### Searching crystals of space group Cmmm for a given transverse speed of sound

Calculations with PET-OMAD-S in UPET 0.3.1 are run on 10 crystals of space group Cmmm in turn. The aim is a transverse speed of sound of 2.95 km/s. The tolerance is 0.07 km/s.

The following table lists the mean nearest-neighbour distance of each candidate. These values come from earlier calculations.

| candidate | mean nearest-neighbour distance (Å) |
|---|---|
| NbMo3 | 2.704 |
| ZrHfTi2N4 | 2.181 |
| TaMo3 | 2.704 |
| SnSeO4 | 2.037 |
| TaMo | 2.742 |
| VMo3 | 2.624 |
| WMo | 2.715 |
| SrZn4Cu | 2.646 |
| WMoSi2Ge2 | 2.626 |
| ReWO6 | 1.879 |

Among crystals of space group Cmmm, a larger mean nearest-neighbour distance mostly goes with a lower transverse speed of sound. The search uses this to choose the next candidate. The first calculation is for ReWO6. The transverse speed of sound is 4.14 km/s. The value exceeds the target. A crystal with a larger mean nearest-neighbour distance is chosen next: ZrHfTi2N4, at 2.181 Å. It gives 4.27 km/s. The rule of thumb fails for ZrHfTi2N4, whose result moved away from the target. This shows that the mean nearest-neighbour distance does not explain everything. The search proceeds. Since the value is too high, the next crystal needs a larger mean nearest-neighbour distance. TaMo has a mean nearest-neighbour distance of 2.742 Å. Its calculated value is 2.09 km/s. Fitting a straight line to the last two results gives a mean nearest-neighbour distance of about 2.521 Å. Of the candidates left, VMo3 is closest, with 2.624 Å. It yields 2.95 km/s. The target of 2.95 km/s is met by this crystal. The search stops after four runs.